## Searching among crystals of two elements for a crystal with a given density of states near the Fermi level

Here I look among 11 crystals of two elements for one with a density of states near the Fermi level of 0.36 states/eV per atom within 0.01 states/eV per atom, calculating each candidate in turn with PBE+D4 in CP2K. Here is the volume per atom of each candidate as known from earlier calculations.

```
candidate,volume per atom (Å³)
GaSe (P6_3/mmc),24.57
ZnAu (R-3m),15.83
AuSe (rock salt),20.03
ZnHg3 (Fm-3m),22.79
In2Cd (I4/mmm),25.34
AlAg (C2/m),16.34
SiC (rock salt),8.07
MgAl3 (Cmmm),17.32
Al2Cu (I4/mcm),14.35
AuSe (NiAs type),20.81
LiAl (Fd-3m),15.56
```

Earlier results for crystals of two elements show that those with a larger volume per atom mostly have a higher density of states near the Fermi level. I use this to choose the next candidate.

First I calculate SiC: 0.13 states/eV per atom.

The result is below the target. Next I try AlAg, whose volume per atom is larger (16.34 Å³), and obtain 0.36 states/eV per atom.

This is the crystal I was looking for, found after two runs.